The question was which of 8 crystals that contain cobalt had a Young's modulus of 159.6 GPa, within 4.0 GPa. The Young's modulus was calculated for one candidate at a time with PET-OMat-S in UPET 0.3.1. Earlier calculations had given the volume per atom for each candidate, listed in the table below.

| candidate | structure | volume per atom (Å³) |
|---|---|---|
| MnCoNiPd | Pmmm | 12.5 |
| Co2NiPtGe4 | Pm | 14.3 |
| Fe3Co4Ni2Sn3 | P-3m1 | 13.5 |
| Co3Ni | C2/m | 10.8 |
| Ti3CoSi8 | Pm-3m | 16.4 |
| Ti2Co3PtSi2 | Pm | 13.1 |
| Co2RuSi6 | Immm | 13.8 |
| ScInCo6N2 | P4/mmm | 11.4 |

For crystals that contain cobalt, earlier results indicated that the Young's modulus was mostly lower where the volume per atom was larger. This rule guided the search. For the first candidate, ScInCo6N2, the result was 209.6 GPa. To bring the value down, Ti2Co3PtSi2 was calculated next, its volume per atom being 13.1 Å³ and thus larger. The result was 110.2 GPa. The straight line through the last two points reached the target at a volume per atom near 12.3 Å³. The next candidate was therefore MnCoNiPd, whose volume per atom is 12.5 Å³. It gave 193.9 GPa. After three runs, the search ended without a match. The results so far and the rule that guided the search placed the volume per atom of the wanted crystal between 12.5 Å³ and 13.1 Å³, but none of the untried candidates fell in that range. The closest result was that of MnCoNiPd, at 193.9 GPa.